Which of these 11 crystals that contain aluminium has a maximum zone-centre phonon frequency without LO shift of 414.42 cm⁻¹, to within 10.00 cm⁻¹? We find out by calculating candidates one after another with PBEsol in the unnamed plane-wave code.

Earlier calculations give the following mean nearest-neighbour distance for each candidate.

| candidate | structure | mean nearest-neighbour distance (Å) |
|---|---|---|
| NbAl2Ru3 | P4/mmm | 2.619 |
| Al6Sb5P | Pmm2 | 2.567 |
| LaAl | CsCl type | 3.249 |
| SrAl2Ag | P4/mmm | 2.912 |
| AlAgSe2 | P3m1 | 2.535 |
| LaScAl2O6 | I-42m | 1.971 |
| TaAlCu | Imma | 2.590 |
| Al2CoCu | Cmme | 2.480 |
| Al2In3SbP4 | Cm | 2.460 |
| AlCuW | Imma | 2.526 |
| Al2Ni3Cu3 | P-4m2 | 2.481 |

The choice is guided by earlier results for crystals that contain aluminium, where a larger mean nearest-neighbour distance usually came with a lower maximum zone-centre phonon frequency without LO shift.

1. The first candidate is LaAl, and its maximum zone-centre phonon frequency without LO shift comes out at 198.37 cm⁻¹.
2. Since the value is too low, we try SrAl2Ag, which has a smaller mean nearest-neighbour distance of 2.912 Å. Result: 266.56 cm⁻¹.
3. That is too low, so we move to a crystal with a smaller mean nearest-neighbour distance: NbAl2Ru3, at 2.619 Å. It gives 371.18 cm⁻¹.
4. The straight line through the two most recent results hits the target at about 2.498 Å in mean nearest-neighbour distance. Nearest remaining is Al2Ni3Cu3, at 2.481 Å, giving 329.50 cm⁻¹.
5. That went the wrong way. Al2Ni3Cu3 does not follow the rule of thumb, which tells us mean nearest-neighbour distance is not all that counts. On with the search. We fell short, so the next pick has a smaller mean nearest-neighbour distance. That is Al2In3SbP4, with 2.460 Å, giving 420.55 cm⁻¹.

The search is done, since this crystal is the match. Total: five runs.